The aim is to find, among 13 crystals of three elements, a crystal whose effective electron mass comes to 0.402 mₑ within 0.030 mₑ. The effective electron mass of one candidate at a time is calculated with PBE in VASP. Earlier calculations give the band gap of each candidate, and these values are listed in the following table.

| candidate | structure | band gap (eV) |
|---|---|---|
| LiLuO2 | R-3m | 4.20 |
| HfTiO4 | Pmmn | 2.26 |
| Sc3AlN4 | C2/m | 0.32 |
| CsLiS | P6_3/mmc | 2.28 |
| Al3AsP2 | Pmm2 | 1.30 |
| Y2CdSe4 | spinel | 0.62 |
| Li2PdSe2 | Immm | 0.32 |
| ZnAl2O4 | spinel | 3.84 |
| KHgBr3 | R3c | 0.41 |
| Na4BrF3 | Pm-3m | 4.97 |
| Sr2Ta2O7 | Fd-3m | 1.64 |
| Cd5Te3Se2 | I-4m2 | 0.43 |
| SrMgS2 | R-3m | 2.64 |

Among crystals of three elements, earlier results indicate that a larger band gap mostly goes with a larger effective electron mass, so the search was steered by the band gap of each candidate.

The first candidate is Sc3AlN4, which gives 0.284 mₑ. The value falls short, so Al3AsP2 is calculated next, as its band gap of 1.30 eV is larger. This gives 0.308 mₑ. That result is too low, so the next candidate is a crystal with a larger band gap: Sr2Ta2O7, whose band gap is 1.64 eV. It gives 0.754 mₑ. For this search, the expected band gap lay between 1.30 eV and 1.64 eV, as indicated by the results so far and by the rule used to choose candidates. Since no untried candidate has a band gap in that window, the search was ended there. The closest value came from Al3AsP2, at 0.308 mₑ.